We searched for the biaxial strain in the (001) plane that gave Ge (diamond) a density of 5.226 g/cm³, within 0.007 g/cm³. The calculations used r2SCAN in VASP. We could run the calculations at 0, +0.5, +1 and +1.5 % and at no other settings.

At 0 %, the first run gave 5.275 g/cm³. Stretching a crystal usually lowers its density. The value so far was too high, so this fixed the side to search. We ran +1 % and obtained 5.208 g/cm³. A straight line through the last two runs reached the target at about +0.73 %. The nearest available setting was +0.5 %. It gave 5.242 g/cm³. The search ended without a match. +0.5 % and +1 % sat next to each other, and the target of 5.226 g/cm³ lay between their results. Both missed the tolerance. +0.5 % was closer and gave 5.242 g/cm³. Straight-line interpolation placed the target near +0.74 %.